Among 11 crystals that contain zinc, the aim is a transverse speed of sound of 2.10 km/s (tolerance 0.05 km/s). Candidates are calculated one by one using PBEsol in the unnamed plane-wave code. The table lists the volume per atom for every candidate, taken from previous calculations.

```
candidate	volume per atom (Å³)
ZnCdTe2 (Cm)	30.9
Mg4Zn2Te3S3 (Cm)	26.1
ZnNiAg2 (P4/mmm)	14.2
Y3Mg2Zn (P-3m1)	24.8
Zn6Te3SeS2 (P31m)	24.0
Zn2Ni6C (Fm-3m)	10.4
Ba2ZnAsN (P2_1/m)	25.2
Mg3ZnF8 (Immm)	11.1
MgZn2Cu (P4/mmm)	14.6
Y3Zn2Pd (P4/mmm)	21.4
Mg2ZnCdSe4 (P3m1)	25.7
```

Among crystals that contain zinc, previous calculations indicate that those with a larger volume per atom tend to have a lower transverse speed of sound. The search uses this trend.

First, Zn2Ni6C is calculated, yielding 3.14 km/s. The result exceeds the target. We turn to Y3Mg2Zn, whose volume per atom is larger at 24.8 Å³, and obtain 2.44 km/s. Too high: the next candidate needs a larger volume per atom. ZnCdTe2, at 30.9 Å³, yields 1.77 km/s. A linear estimate from the last two results places the target near a volume per atom of 27.9 Å³. The closest remaining candidate, Mg4Zn2Te3S3 at 26.1 Å³, yields 2.12 km/s. This is the crystal sought, and the search ends after four runs.